Which of 9 crystals that contain tellurium has an effective electron mass of 0.66 mₑ? A deviation of up to 0.04 mₑ is accepted. The effective electron mass is computed with rVV10 in the unnamed plane-wave code, for one crystal after another. Earlier calculations give the band gap for every candidate. They are listed below.

| candidate | structure | band gap (eV) |
|---|---|---|
| MoTeSe | P-6m2 | 0.476 |
| As4Te4SeS | P2/m | 0.356 |
| InBiTeS2 | Pm | 0.465 |
| Sc2GeTe4 | R-3m | 0.729 |
| Te4H6C13 | P-1 | 1.152 |
| Si2Te3S | Cm | 0.295 |
| Mo4TeS7 | Cm | 0.578 |
| Al2TeSe | R3m | 0.830 |
| Sc4GeTe7 | P-3m1 | 0.515 |

Earlier results cover crystals that contain tellurium. They show that a larger band gap mostly comes with a larger effective electron mass. The workflow uses this to pick candidates. The first calculation is for Te4H6C13. The effective electron mass is 2.01 mₑ. The value exceeds the target. A crystal with a smaller band gap is chosen next: Sc4GeTe7, at 0.515 eV. It gives 0.69 mₑ. This crystal meets the tolerance. The search among candidates is complete.